The question was at which biaxial strain in the (0001) plane the volume per atom of CoPdSe2 (R-3m) would be 17.30 Å³, with a tolerance of 0.06 Å³. It was answered by runs with PBEsol in SIESTA 5.4.2. Calculations could be carried out only at -2.4, -1.2, 0, +1.2 and +2.4 %.

At 0 %, the starting point, the result was 17.60 Å³. The value so far was too high. Since stretching a crystal usually gives it more volume, the next run used -2.4 %, which gave 17.02 Å³. A linear estimate from the last two runs gave about -1.2 %, and the calculation was therefore made at -1.2 %, the nearest setting, yielding 17.31 Å³. The target of 17.30 Å³ was thereby met within the tolerance, and the search ended after three runs.